Goal: find which of 13 crystals that contain calcium comes to a shear modulus of 29 GPa, within 2 GPa. I ran PET-OMat-S in UPET, one candidate after another. For each candidate, the mean nearest-neighbour distance from earlier calculations is as follows.

```
candidate    structure  mean nearest-neighbour distance (Å)
CaLa3In4          I4mm                               3.2616
SrCa5Li3Pt3         Cm                               2.7845
Na3CaYSe4        P-43m                               2.8273
CaCd         CsCl type                               3.3351
Ca3FeCu2O6      P4/mmm                               2.0888
Ca3Se2S          P-6m2                               2.9415
Ca2Pb3Sb3        P-4m2                               3.4039
CaSi6             Cmcm                               2.4888
Ca6SbPN2        P4/mmm                               2.5871
CaLaPd4Ge4        C2/m                               2.6810
CaMg2         P6_3/mmc                               3.2548
CaMg2Bi2         P-3m1                               3.0315
Ca2AsBr          P-6m2                               2.9392
```

I chose the next candidate using a trend from earlier results for crystals that contain calcium: where the mean nearest-neighbour distance is larger, the shear modulus is mostly lower.

First candidate: CaCd, with 16 GPa. That is too low, so next is a crystal with a smaller mean nearest-neighbour distance: CaMg2Bi2, with 3.0315 Å. It gives 20 GPa. Drawing a straight line through the last two results points to a mean nearest-neighbour distance near 2.3484 Å. I ran CaSi6, with 2.4888 Å, and got 41 GPa. The linear estimate from the last two points gives a mean nearest-neighbour distance of about 2.7989 Å. Of the remaining crystals, SrCa5Li3Pt3 comes closest at 2.7845 Å, with 13 GPa. Linear estimate: mean nearest-neighbour distance of about 2.6155 Å. Nearest candidate left: Ca6SbPN2 (2.5871 Å), result 51 GPa. A straight line through the last two results puts the target at a mean nearest-neighbour distance of about 2.7014 Å. The nearest candidate left is CaLaPd4Ge4 (2.6810 Å), and it gives 30 GPa. That matches the target of 29 GPa within the tolerance, so this crystal is the one, found after six runs.